Which of 10 crystals of space group I-42d has a minimum optical phonon frequency of 292.5 cm⁻¹, within 9.0 cm⁻¹? To answer this, the candidates are calculated one at a time with PBEsol in Quantum ESPRESSO 7.5. Below, the bulk modulus of each candidate is given. All values stem from earlier calculations.

```json
[
  {"candidate": "GaInN2", "bulk modulus (GPa)": 161},
  {"candidate": "Al2AsP", "bulk modulus (GPa)": 79},
  {"candidate": "LiBO2", "bulk modulus (GPa)": 165},
  {"candidate": "CuGeP2", "bulk modulus (GPa)": 95},
  {"candidate": "SiSe2", "bulk modulus (GPa)": 23},
  {"candidate": "SiO2", "bulk modulus (GPa)": 23},
  {"candidate": "TiCdN2", "bulk modulus (GPa)": 150},
  {"candidate": "MgSiN2", "bulk modulus (GPa)": 179},
  {"candidate": "Cd2GeO4", "bulk modulus (GPa)": 78},
  {"candidate": "SiS2", "bulk modulus (GPa)": 27}
]
```

The choice is guided by earlier results. For crystals of space group I-42d, those with a higher bulk modulus mostly show a higher minimum optical phonon frequency. Al2AsP is the first candidate. Its minimum optical phonon frequency is 105.6 cm⁻¹. Since this is too low, MgSiN2 is chosen next. Its bulk modulus, 179 GPa, is higher. It gives 290.0 cm⁻¹. So this crystal meets the target of 292.5 cm⁻¹. The search stops.